The task is to set the pressure so that the lattice parameter a of Cu2Te (antifluorite) is 6.021 Å, give or take 0.010 Å. We use PBE calculations in SIESTA. The runs are limited to 0, 3, 6 and 9 GPa.

The first run is at 3 GPa. It gives 6.145 Å. The value so far is too high. We know that pressure usually shortens the lattice parameters. So the next run used 9 GPa. It gave 6.024 Å. This is within the tolerance of the target, so the search ends.